Finding the share of Mg replaced by Al at which MgSi2 (R-3m) reaches a target maximum zone-centre vibration frequency

The aim of this numerical experiment is to find the share of Mg replaced by Al at which the maximum zone-centre vibration frequency of MgSi2 (R-3m) reaches 434 cm⁻¹, within 3 cm⁻¹, using PET-OMat-S calculations in UPET. Within the present set of calculations, the setting can take only the values 0, 25, 50, 75 and 100 %, and values in between are not accessible.

A first calculation at 75 % gives a value of 403 cm⁻¹.

Since the value is too low and a single point cannot indicate which way to proceed, a second run at 25 % follows. It gives 435 cm⁻¹. That is close enough to the target, so the search stops at this point, having taken two runs.